Calculations with r2SCAN in the unnamed plane-wave code determine the biaxial strain in the (100) plane at which AlCuTe2 (I-42d) has an in-plane stress of 0.946 GPa, to within 0.200 GPa. Runs are available only at -3, -1.5, +1.5 and +3 %.

At +3 % the result is 2.056 GPa. Current result: too high. Because more stretching needs more tensile stress, the search moves to +1.5 %. Result: 1.079 GPa. This meets the target of 0.946 GPa within tolerance, so no further runs are needed.